The band gap of Li3Fe3PdO8 (R-3m) depends on the biaxial strain in the (0001) plane. The aim is a value of 0.72 eV, within 0.01 eV. The runs use r2SCAN in VASP. Calculations are available only at -1.6, -0.8, 0, +0.8 and +1.6 %.

The starting point is 0 %. There the value is 0.70 eV.

The result is too low. A single run cannot show the direction. The next run is at +0.8 %, and it gives 0.72 eV.

The target of 0.72 eV is reached within the tolerance. The search ends after two runs.